Search over biaxial strain in the (0001) plane for a chosen mean nearest-neighbour distance of Al2SbAs (R3m)

The mean nearest-neighbour distance of Al2SbAs (R3m) depends on the biaxial strain in the (0001) plane, and PBE runs in VASP are used to find where it reaches 2.528 Å, within 0.001 Å. The set of permitted settings is limited to -1.6, -0.8, 0, +0.8 and +1.6 %.

A first calculation at 0 % gives 2.542 Å. The result is too high, and because stretching a crystal usually moves its atoms apart, the search moves to −0.8 %. This run gives 2.535 Å. From the last two runs, a linear estimate places the target at about −1.60 %. At −1.6 %, the nearest setting available, the result is 2.528 Å. This value is close enough to the target, and the search stops here.